Which biaxial strain in its plane puts the electron affinity of Hf3Se2S4 (single layer) at 5.095 eV, within 0.007 eV? Calculations with PBE in GPAW settle it. Runs are only available at -1.5, -0.75, 0, +0.75 and +1.5 %.

Starting at 0 %: 5.021 eV. That is too low, and one run doesn't tell which way to go, so I tried -0.75 %: 5.056 eV. A straight line through the last two runs reaches the target at about -1.59 %. The nearest available setting is -1.5 %, which gives 5.091 eV. This is within the tolerance, and the search is done.